The question here is at which strain along [001] under uniaxial stress the band gap of AlInAsP (Pmm2) reaches 0.811 eV, within 0.010 eV. It is answered with LDA calculations in FLEUR. The geometries are taken from an earlier relaxation carried out with PBEsol. For this question the available runs cover -1.5, 0, +1.5 and +3 % only.

Starting at −1.5 %, the calculation gives 0.969 eV. Too high at the extreme setting, so the next run moves inward. At 0 % the result is 0.911 eV.

A straight line through the last two runs reaches the target at about +2.6 %. The nearest available setting is +3 %, which gives 0.772 eV. By a linear estimate from the last two runs, the target should lie near +2.2 %. Using the closest available setting, +1.5 %, gives 0.845 eV. The search ends without a setting inside the tolerance. The target of 0.811 eV lies between the results for +1.5 % and +3 %, which are neighbours among the available settings, but both miss it. The closest is +1.5 %, with 0.845 eV. Interpolating linearly between them places the target at roughly +2.2 %.